Finding the strain along [0001] under uniaxial stress at which Al4C3 (R-3m) reaches a target volume per atom

For Al4C3 (R-3m), the strain along [0001] under uniaxial stress is sought at which the volume per atom equals 11.570 Å³ to within 0.010 Å³. The runs use PBEsol in VASP. Calculations can be done at 0, +1, +2 and +3 % and at no other setting.

At 0 %, the first run gives 11.486 Å³. It is known that stretching a crystal usually gives it more volume. With the current value too low, the search continues at +2 %, which yields 11.662 Å³. A straight line through the two latest results crosses the target near +1.0 %. The closest available setting is +1 %, and it yields 11.574 Å³. This is within the tolerance, and the search ends.